### Matching a target density in Na2CdSnSe4 (C2/m) by varying the biaxial strain in the (010) plane

The density of Na2CdSnSe4 (C2/m) is to be brought to 5.22 g/cm³, within 0.01 g/cm³. The required biaxial strain in the (010) plane is found by runs with PBEsol, done in VASP. Only the settings -2.25, -1.5, -0.75 and 0 % are available for runs.

A first run at -1.5 % gives 5.28 g/cm³. The present value is too high. The side to search is set by a known relation: stretching a crystal usually lowers its density. Accordingly 0 % is used. It yields 5.17 g/cm³.

The last two runs are joined by a straight line. It meets the target at about -0.68 %. At -0.75 %, the nearest setting, 5.22 g/cm³ is found. This lies within the tolerance of the target. The search is finished after three runs.

All runs described above are listed below in the order in which they were made.

| strain (%) | density (g/cm³) |
|---|---|
| -1.5 | 5.28 |
| 0 | 5.17 |
| -0.75 | 5.22 |